Which of these 15 crystals that contain nitrogen reaches a minimum direct gap of 4.3 eV, to within 0.2 eV? Candidates were calculated one by one, PW91 in SIESTA 5.4.2. The mean nearest-neighbour distance of each candidate is known from earlier calculations:

```json
[
  {"candidate": "GaAl3N4 (P3m1)", "mean nearest-neighbour distance (Å)": 1.92},
  {"candidate": "TaNbN2 (Imm2)", "mean nearest-neighbour distance (Å)": 2.23},
  {"candidate": "Sc3In2N5 (I4/mmm)", "mean nearest-neighbour distance (Å)": 2.25},
  {"candidate": "Al3As2N (I-4m2)", "mean nearest-neighbour distance (Å)": 2.25},
  {"candidate": "AlGaIn2N4 (I-4)", "mean nearest-neighbour distance (Å)": 2.00},
  {"candidate": "Si3N4 (P31c)", "mean nearest-neighbour distance (Å)": 1.75},
  {"candidate": "ScGaN2 (P3m1)", "mean nearest-neighbour distance (Å)": 2.02},
  {"candidate": "YInN2 (R-3m)", "mean nearest-neighbour distance (Å)": 2.41},
  {"candidate": "Sc3InN4 (P4/mmm)", "mean nearest-neighbour distance (Å)": 2.24},
  {"candidate": "ScAlN2 (P3m1)", "mean nearest-neighbour distance (Å)": 1.96},
  {"candidate": "Si3N4 (P6_3/m)", "mean nearest-neighbour distance (Å)": 1.75},
  {"candidate": "BN (wurtzite)", "mean nearest-neighbour distance (Å)": 1.57},
  {"candidate": "Al2GaN3 (P6_3mc)", "mean nearest-neighbour distance (Å)": 1.92},
  {"candidate": "MgZn2N2 (P-3m1)", "mean nearest-neighbour distance (Å)": 2.11},
  {"candidate": "ScAl2InN4 (Pm)", "mean nearest-neighbour distance (Å)": 1.96}
]
```

The choice is guided by earlier results for crystals that contain nitrogen, where a larger mean nearest-neighbour distance mostly came with a smaller minimum direct gap.

The first run, for MgZn2N2, gives 0.3 eV. Too low, so next a crystal with a smaller mean nearest-neighbour distance: Si3N4 (P6_3/m) (1.75 Å), which gives 4.3 eV. That is close enough to 4.3 eV to be within the tolerance, so this crystal is the one sought.